This entry searches 14 carbon interstitials for one with a defect formation energy of 2.293 eV, within 0.200 eV. Candidates are calculated one by one with PET-OMAD-S in UPET.

Maximum shift of a host atom for each candidate, from earlier calculations:

```
candidate,crystal structure,defect,max. shift of a host atom (Å)
NbC,I4/mmm,"C interstitial, +1.6% biaxial strain in the (001) plane, cell of 33 atoms",0.38
TiMo6,C2/m,"C interstitial, cell of 29 atoms",0.37
YSc3B8,P6/mmm,"C interstitial, cell of 25 atoms",0.45
Al9CuAgIr,P4mm,"C interstitial, cell of 25 atoms",0.54
Hf4Al3,P6/mmm,"C interstitial, cell of 29 atoms",0.36
MgAg,R-3m,"C interstitial, cell of 33 atoms",0.21
ZrHfN2,R-3m,"C interstitial, cell of 29 atoms",1.43
NbMo2CN2,P-6m2,"C interstitial, cell of 25 atoms",0.72
Ti2C,Fd-3m,"C interstitial, cell of 25 atoms",0.07
WMo5,P4/mmm,"C interstitial, cell of 25 atoms",0.36
ZrTa2C3,Pmmm,"C interstitial, cell of 25 atoms",0.61
Ti2InC,P6_3/mmc,"C interstitial, cell of 33 atoms",0.18
TaNbIn2N4,P-6m2,"C interstitial, cell of 33 atoms",0.76
HfMo2,cubic Laves,"C interstitial, cell of 25 atoms",0.53
```

In earlier data on carbon interstitials, candidates whose maximum shift of a host atom is larger mostly also have a defect formation energy that is higher. The next pick relies on this.

First candidate: the C interstitial in NbMo2CN2, with 5.171 eV.

Too high, so the search moves to a smaller maximum shift of a host atom. The C interstitial in MgAg has 0.21 Å and gives 2.639 eV.

A straight line through the last two results puts the target at a maximum shift of a host atom of about 0.14 Å. Of the candidates left, the C interstitial in Ti2InC comes nearest, with 0.18 Å. It gives 2.348 eV.

This is the one that was looked for, with the target of 2.293 eV met.